At which pressure does the effective hole mass of Ga2InBN4 (Cm) reach 0.536 mₑ, within 0.006 mₑ? PBEsol calculations in VASP 6.6.1 answer this. Runs are possible at 0, 5, 10 and 20 GPa, and at no other setting.

We start at 0 GPa and obtain 0.427 mₑ.
The first run uses the extreme setting and gives a value that is too low. Only settings on one side remain, so the search moves to 5 GPa, which gives 0.472 mₑ.
The last two runs, joined by a straight line, reach the target near 12.1 GPa. The run at 10 GPa, the nearest setting, returns 0.502 mₑ.
The linear estimate from the last two runs points to about 15.7 GPa. We run at 20 GPa, the closest available setting, and obtain 0.539 mₑ.
With this run the target 0.536 mₑ is met within the tolerance. The search is complete after four runs.